To find the strain along [001] under uniaxial stress that brings the mean nearest-neighbour distance of FeCo3Ni3Pt (P-4m2) to 2.4737 Å within 0.0005 Å, runs with PBEsol in VASP 6.6.1 are made at several settings. Runs could be performed at -0.8, 0, +0.8 and +1.6 % and at no other settings.

The search begins at 0 %, which gives 2.4728 Å. Here the value was too low, and stretching a crystal usually moves its atoms apart. The next setting chosen on that basis was +0.8 %, giving 2.4754 Å. In the end, none of the available settings is suitable. The target of 2.4737 Å sits between the results of 0 % and +0.8 %, neither of which is close enough. The best available is 0 %, at 2.4728 Å, while linear interpolation points to about +0.28 %.